The minimum direct gap of H11C23S2O2F5 (P-1) as a function of pressure

At which pressure does the minimum direct gap of H11C23S2O2F5 (P-1) reach 1.467 eV, within 0.004 eV? This is answered here by calculations with LDA in VASP 6.6.1. Before these calculations, all structures were relaxed with rVV10. For reference, the available settings are 0, 0.5, 1, 1.5 and 2 GPa, and no others.

At 0 GPa, the first calculation yields 1.575 eV. A value above the target at the outermost setting leaves settings on one side only. The next, 1 GPa, yields 1.510 eV.

The last two points define a straight line that meets the target at about 1.66 GPa. At 1.5 GPa, the closest available setting, the value is 1.478 eV. Continuing in the same direction, the next run is at 2 GPa, with a result of 1.467 eV. With this, the target of 1.467 eV is reached within the tolerance, and no further runs are needed.